The task is to find out at which biaxial strain in the (001) plane the mean nearest-neighbour distance of Li2InPb (Heusler) equals 3.035 Å, within 0.001 Å, using calculations with PBE in SIESTA. The available settings are 0, +1, +2 and +3 %, and runs can only be done at these values.

Our first run is at 0 %. It gives 3.031 Å. So far the value is too low. Here some physics helps: stretching a crystal usually moves its atoms apart. Following that, we try +2 % and get 3.047 Å. The target lies between the results at 0 % and +2 %, so the next run is at +1 %, which lies between them. It gives 3.038 Å. No setting hits the target of 3.035 Å. It falls between the results for 0 % and +1 %, which sit next to each other, yet both miss by more than the tolerance. The nearest result comes from +1 %: 3.038 Å. Drawing a straight line between the two gives an estimate of about +0.6 %.